Task: find which of 10 films that contain magnesium has a surface energy of 0.621 J/m², within 0.060 J/m². The surface energy is calculated for one candidate at a time with PET-MAD-S 1.6+D3(BJ) in UPET 0.3.1.

From earlier calculations, the candidates have the following values of mean nearest-neighbour distance:

```
candidate	crystal structure	film	mean nearest-neighbour distance (Å)
Mg2CdO3(100)	C2/m	13.2 Å	2.112
MgHg2Te2S(100)	Imm2	4.5 Å	2.590
MgZn4SeS4(11-20)	R3m	7.8 Å	2.298
MgSiN2(010)	Pna2_1	13.0 Å	1.792
MgTa2O6(110)	Pmn2_1	8.9 Å	1.866
Mg2HgTe2Se(100)	Imm2	6.7 Å	2.668
Ba2MgSO6(110)	Fm-3m	11.0 Å	1.934
Mg6Te5Se(10-10)	P-3m1	3.6 Å	2.646
MgSiO3(10-11)	R-3	3.9 Å	1.733
MgAl2C2(10-11)	P-3m1	10.5 Å	2.070
```

Within films that contain magnesium, candidates with a larger mean nearest-neighbour distance have mostly shown a lower surface energy in earlier results, which directs the selection. First, MgHg2Te2S(100) is calculated. Its surface energy is 0.356 J/m². To raise the result, Mg2CdO3(100) is tried, with a smaller mean nearest-neighbour distance of 2.112 Å. It gives 0.953 J/m². The last two results give a linear estimate of about 2.378 Å for the mean nearest-neighbour distance, so MgZn4SeS4(11-20), at 2.298 Å, is next. It gives 0.613 J/m². The target is met by MgZn4SeS4(11-20) with 0.613 J/m², after three runs.